Finding the pressure that gives Ba2HfTiO6 (P4mm) the wanted mean nearest-neighbour distance

Using r2SCAN in VASP, I searched for the pressure at which the mean nearest-neighbour distance of Ba2HfTiO6 (P4mm) equals 2.1190 Å, within a tolerance of 0.0020 Å. Runs are possible only at the following settings: 0, 5, 10 and 20 GPa.

A first run at 0 GPa gave a value of 2.1451 Å. It is known that pressure usually brings the atoms closer together. As the value was too high, the next run used 5 GPa, and the result was 2.1308 Å. A linear estimate from the last two runs places the target at about 9.1 GPa. I ran the nearest available setting, 10 GPa, and obtained 2.1185 Å. As this is within the tolerance, no further runs were needed. The search took three runs in total.